## Finding the biaxial strain in the (001) plane that gives Mg2ZnO3 (I4/mmm) its wanted density

Calculations with PBE+D3(BJ) in VASP tell us at which biaxial strain in the (001) plane the density of Mg2ZnO3 (I4/mmm) equals 4.63 g/cm³ within 0.01 g/cm³. Only the settings 0, +0.75, +1.5 and +2.25 % are available for a run, and the search stays within them.

Starting at 0 %, we find 4.71 g/cm³. So far the value is too high. We know that stretching a crystal usually lowers its density. This points to +1.5 % as the next setting, and it yields 4.62 g/cm³. With this value inside the tolerance, no further run is needed.